Which of 12 crystals of space group Pm-3n has a shear modulus of 91.51 GPa, within 2.00 GPa? The shear modulus is calculated with PBEsol in the unnamed plane-wave code, one candidate at a time. Previous calculations provide the following formation energy for the candidates.

```
candidate,formation energy (eV/atom)
Mn3As,-0.02
Ta3Pt,-0.43
Mo3Ge,-0.20
Ta3Pd,-0.18
Nb3Ir,-0.43
GaRe3,0.26
Ta3Ir,-0.48
TiMo3,0.00
Mo3Si,-0.38
Mn3Ge,-0.08
Nb3Sb,-0.34
Fe3As,-0.08
```

The search is guided by earlier results for crystals of space group Pm-3n, in which a higher formation energy mostly came with a lower shear modulus. The calculation for Mo3Si comes first and yields 139.57 GPa. The result exceeds the target. Next comes TiMo3, whose formation energy is higher at 0.00 eV/atom. Result: 70.00 GPa. The result falls short of the target. Next comes Ta3Pd, whose formation energy is lower at -0.18 eV/atom. Result: 92.80 GPa. This matches 91.51 GPa within the tolerance. The search ends here.